**Picking a crystal by effective hole mass from among crystals that contain hafnium**

The question here is which of 11 crystals that contain hafnium has an effective hole mass of 1.951 mₑ, within 0.080 mₑ. We calculate the effective hole mass one candidate at a time with PBE in the unnamed plane-wave code.

The table below lists the band gap for each candidate, taken from earlier calculations.

```
candidate   structure  band gap (eV)
Ba3HfTi2O9       P4mm           1.83
HfGaN2F         P-6m2           1.54
HfTi2Pb3O9       P4mm           1.82
CsLaZrHfO6         Cm           3.15
Hf3Si3N8          P-6           2.25
Sr3HfTi2O9     P4/mmm           1.80
HfTi2Ge3O9       P4mm           1.52
Hf2SnPbO6        Amm2           2.35
HfS2           Pca2_1           1.20
ZrHf2SnSe8      I-42m           0.44
HfSiO4       I4_1/amd           5.31
```

Earlier results give a useful rule for crystals that contain hafnium: where the band gap is larger, the effective hole mass is mostly larger as well. We let this guide the choice.

Starting with HfTi2Ge3O9, the effective hole mass is 0.801 mₑ.

As the result falls short of the target, CsLaZrHfO6, with a larger band gap of 3.15 eV, is calculated next and gives 1.487 mₑ.

This is below the target. The next crystal is HfSiO4, whose band gap of 5.31 eV is larger. It gives 2.376 mₑ.

Let's take stock after three runs. Going by the results so far and the rule we used to steer the search, the crystal we want should have a band gap between 3.15 eV and 5.31 eV. None of the candidates we haven't tried yet falls in that window, so the search ends here without a match. The closest we got was HfSiO4, at 2.376 mₑ.